For YAl3O6 (R3), the strain along [0001] under uniaxial stress is sought at which its volume per atom comes to 9.72 Å³, within 0.01 Å³, by means of PET-OMAD-S calculations performed with UPET 0.3.1. Calculations are available only at 0, +0.75, +1.5 and +2.25 %, so the answer can be given only in terms of these settings.

The search begins at 0 %, where the calculation yields 9.63 Å³. The value obtained so far is too low, and since stretching a crystal usually gives it more volume, the next run was placed at +1.5 %, which gave 9.73 Å³. The result is thus within the tolerance, which concludes the search after two runs.